Tuning the volume per atom of SrHfO3 (I4/mcm) by biaxial strain in the (001) plane

At what biaxial strain in the (001) plane does SrHfO3 (I4/mcm) attain a volume per atom of 13.676 Å³, to within 0.030 Å³? Calculations with PBE in VASP are used to answer this. Calculations are available only at the following settings: -2.4, -1.6, -0.8 and 0 %.

The initial setting is 0 %. This gives 13.901 Å³. The result up to this point is too high. Given that stretching a crystal usually gives it more volume, the setting -0.8 % is examined next. It gives 13.737 Å³. The previous step went the right way without going far enough. A run at -2.4 %, beyond it, yields 13.416 Å³. Between -2.4 % and -0.8 % the target must be crossed. The next calculation is accordingly placed at -1.6 % and gives 13.575 Å³. The adjacent settings -1.6 % and -0.8 % enclose the target of 13.676 Å³ between their results, and no further setting lies between them. Neither result is within the tolerance. The closest result is that of -0.8 %, 13.737 Å³, and a straight line between the two reaches the target near -1.10 %.